### Which of the crystals that contain scandium has the minimum direct gap I am after

Using PBE in VASP, I compute the minimum direct gap of one candidate after another among 9 crystals that contain scandium until one is at 1.58 eV to within 0.09 eV.

Here is the formation energy of each candidate, as known from earlier work:

| candidate | structure | formation energy (eV/atom) |
|---|---|---|
| YSc2Al2InN6 | C2 | -1.12 |
| YScO3 | Pnma | -3.56 |
| BaSc2HfO6 | P4/mmm | -2.87 |
| ScTaO4 | P2_1 | -3.16 |
| ScGaN2 | Pmmn | -0.92 |
| Sc2In3N5 | R-3m | -0.56 |
| Sc2Si3N4O3 | P-42_1m | -1.93 |
| LuScAlInO6 | R3 | -2.84 |
| ScAl3N4 | P-43m | -1.37 |

Previous results for crystals that contain scandium link a higher formation energy with a smaller minimum direct gap in most cases, and I choose the next candidate with that in mind.

Candidate 1 is ScAl3N4. Result: 3.67 eV.

Too high. I moved to Sc2In3N5, whose formation energy is higher (-0.56 eV/atom), and got 1.39 eV.

By a straight line through the last two points, the target lies at a formation energy of about -0.63 eV/atom. Of the candidates left, ScGaN2 is closest with -0.92 eV/atom. It gives 1.51 eV.

Good enough: this crystal meets the target, and it took three runs.